Using r2SCAN in GPAW 26.7.0, we look for the pressure that brings the lattice parameter a of NbW2Mo (Pm) to 2.7573 Å, within 0.0010 Å. The runs are restricted to 0, 2, 4 and 6 GPa. No other settings can be used.

We start at 0 GPa, which gives 2.7638 Å. As pressure usually shortens the lattice parameters, and the result so far is too high, 4 GPa is tried next. It yields 2.7504 Å. On a straight line through the two most recent points, the target would be met at about 1.9 GPa. The closest available setting, 2 GPa, gives 2.7570 Å. That is within the tolerance, and the search is complete.